At which biaxial strain in the (001) plane does the mean nearest-neighbour distance of SrFeNO2 (P4/mmm) reach 2.0526 Å, within 0.0010 Å? Calculations with PBE in VASP answer this. Only the settings -2, -1, 0, +1 and +2 % are available for calculation.

Starting at 0 %, we get 2.0552 Å. The value so far is too high. Since stretching a crystal usually moves its atoms apart, the next run moves to -1 %, which gives 2.0494 Å. Between -1 % and 0 %, which are adjacent settings, the result passes through 2.0526 Å somewhere, but neither setting lands close enough. 0 % gets nearest, at 2.0552 Å. A straight-line estimate places the crossing at about -0.4 %.